At what biaxial strain in the (001) plane does the density of LiPtSi (half-Heusler) come to 8.08 g/cm³, within 0.01 g/cm³? To find out, we ran MACE-MPA-0 calculations in MACE 0.3.16 at several settings. Only the settings 0, +1, +2 and +3 % are available for runs, so the search is limited to these.

A first run at 0 % comes out at 8.17 g/cm³. Our current value is too high. Physics points the way here: stretching a crystal usually lowers its density. Following that, we moved to +1 % and obtained 8.13 g/cm³. From a straight line through the previous two points, the target should lie at roughly +2.3 %. Running at the nearest setting, +2 %, gives 8.08 g/cm³. This lies within the tolerance of the target, so the search ends here, after three runs.